The goal here is to find the biaxial strain in the (001) plane at which CdSO4 (Pmn2_1) has a mean nearest-neighbour distance of 1.632 Å, within 0.001 Å. We answer this with PBE, using the unnamed code. Keep in mind that the settings are fixed in advance. Only -1.5, 0, +1.5 and +3 % can be used.

The first run, at 0 %, gives 1.624 Å. To correct a value that is too low, we use the fact that stretching a crystal usually moves its atoms apart. This leads to +1.5 %, and the run gives 1.629 Å.

Following a straight line through the last two points, the target should lie near +2.4 %. So the next run is at +3 %, the closest setting, and gives 1.632 Å. With this result close enough to 1.632 Å, the search ends after three runs.

The following table shows each of the runs described above, in chronological order.

```
strain (%)  mean nearest-neighbour distance (Å)
0                                         1.624
1.5                                       1.629
3                                         1.632
```